Pressure needed for a chosen lattice parameter c in MgZn3Se2S2 (P3m1)

This search uses PBE+D3(BJ) in VASP to find out at which pressure the lattice parameter c of MgZn3Se2S2 (P3m1) comes to 12.784 Å, within 0.020 Å. Runs can be done only at 0, 2, 4 and 8 GPa, and at no other settings.

Run one is at 0 GPa and comes out at 12.901 Å.

So far the result is too high, and pressure usually shortens the lattice parameters. That points to 4 GPa, and the run there gives 12.674 Å.

The last two runs, joined by a straight line, suggest about 2.1 GPa. At 2 GPa, the nearest setting on offer, the result is 12.780 Å.

That is within tolerance of the target, so the search stops here after three runs.